## Tuning the minimum direct gap of WSeS (P-6m2) by biaxial strain in the (0001) plane

At what biaxial strain in the (0001) plane would the minimum direct gap of WSeS (P-6m2) reach 1.22 eV, within 0.02 eV? Calculations with PBE+D3(BJ) in VASP 6.6.1 were used to find out. Only a fixed set of settings was available for the simulations: -2.4, -1.2, 0, +1.2 and +2.4 %.

Starting at 0 %, the calculation returned 1.53 eV. The first value was too high. Without knowing which way to move, we ran a second calculation at +1.2 %, which gave 1.37 eV. According to a linear estimate from the last two points, the target lay at about +2.3 %. The run at +2.4 %, the nearest setting, gave 1.23 eV. With that, the target of 1.22 eV was met, and the search stopped.